Which of 15 crystals that contain selenium has a volume per atom of 22.73 Å³, within 0.60 Å³? The volume per atom is calculated for one candidate at a time, with r2SCAN+D3(BJ) in the unnamed code. The candidates are listed below together with their known mean atomic mass.

| candidate | mean atomic mass (u) |
|---|---|
| ZrSe2 (R-3m) | 83.06 |
| AlAgSeS (R3m) | 61.47 |
| MgGa2Se4 (R-3m) | 68.52 |
| Ga2In2Se3S (P3m1) | 79.76 |
| LiIn2AgSe4 (I-4) | 82.54 |
| GaIn5Se6 (Cm) | 93.14 |
| Cu2ZnSnSe4 (I-4) | 78.38 |
| HfPtSe4 (P2/m) | 114.91 |
| GaTlTeSe (P-6m2) | 120.17 |
| CsNaSe (half-Heusler) | 78.29 |
| GaIn3Se3S (P3m1) | 85.39 |
| WMoSe2S2 (Cm) | 83.64 |
| Bi2TeSe2 (R-3m) | 140.70 |
| H4SeCN2 (P2_1/c) | 15.38 |
| Bi4Te5Se (R3m) | 155.29 |

Among crystals that contain selenium, a higher mean atomic mass has mostly been found together with a larger volume per atom in earlier results, and the selection was guided accordingly.

First, HfPtSe4 is calculated, giving a volume per atom of 23.43 Å³. With the result too high, GaIn3Se3S is taken next, as its mean atomic mass of 85.39 u is lower. It gives 27.55 Å³. With GaIn3Se3S, the search moves away from the target, contrary to the rule of thumb. The mean atomic mass is therefore not decisive on its own. The search is continued. A crystal with a lower mean atomic mass is required, as the last value is too high. MgGa2Se4, whose mean atomic mass is 68.52 u, yields 23.95 Å³. A straight line through the last two results puts the target at a mean atomic mass of about 62.80 u. Of the remaining candidates, AlAgSeS comes closest (61.47 u), and it gives 23.06 Å³. The target 22.73 Å³ is thereby met, so this crystal was taken as the one looked for.